Here the question is which of 8 crystals that contain nitrogen reaches an onset of strong absorption of 4.801 eV, within 0.100 eV. The candidates are calculated with r2SCAN in VASP 6.6.1, one at a time.

The table below lists the minimum direct gap of each candidate, taken from earlier calculations.

```
candidate      structure  minimum direct gap (eV)
CsMg4AsN2         P4/mmm                    0.855
Si3Sn3N8              Pm                    1.961
SiC2N4             Pn-3m                    4.821
SiN2                Pa-3                    6.353
AlN             wurtzite                    4.932
Al3B3SbP2N3         P31m                    0.876
ScN          zinc blende                    2.812
Ge2PN3              P2_1                    1.762
```

For crystals that contain nitrogen, a larger minimum direct gap has mostly gone together with a higher onset of strong absorption in earlier results. We use this to decide which candidate to try.

The search starts with SiN2, which gives 6.674 eV. This is above the target. A smaller minimum direct gap should help. SiC2N4 has a minimum direct gap of 4.821 eV, and its result is 4.919 eV. Too high. ScN, with a smaller minimum direct gap of 2.812 eV, comes next. It yields 3.019 eV. After three runs, it is worth taking stock. The rule behind the search, together with the values computed so far, places the wanted minimum direct gap between 2.812 eV and 4.821 eV. None of the candidates left to try has a value in that interval, so the search stops at this point. Of the crystals computed, SiC2N4 came closest, at 4.919 eV.